The question here is which of 12 crystals of space group I4_1/amd that contain oxygen has a density of 5.618 g/cm³, within 0.100 g/cm³. The density was calculated with r2SCAN in the unnamed code, for one candidate at a time. We list below the mean atomic mass of all candidates, which is known beforehand.

| candidate | mean atomic mass (u) |
|---|---|
| Cu2PbO2 | 73 |
| ZrGeO4 | 38 |
| CsSeO4 | 46 |
| Ag2PbO2 | 91 |
| CeO2 | 57 |
| SrAg2O2 | 67 |
| ZnCu2O4 | 37 |
| ZnCr2O4 | 33 |
| WPbO4 | 76 |
| LuVO4 | 48 |
| HfSiO4 | 45 |
| NaNdO2 | 50 |

In earlier results for crystals of space group I4_1/amd that contain oxygen, the mean atomic mass and the density mostly rise together, so that a higher mean atomic mass goes with a higher density. We use this to pick candidates.

A first calculation for Ag2PbO2 gives 8.955 g/cm³. The value lies above the target. A crystal with a lower mean atomic mass is therefore next: LuVO4, whose mean atomic mass is 48 u. It gives 6.294 g/cm³. Fitting a straight line to the last two results gives a mean atomic mass of about 37 u for the target. The next candidate is ZnCu2O4 (37 u), the nearest one remaining, which gives 5.571 g/cm³. This crystal therefore meets the requirement, and no further candidates need to be calculated.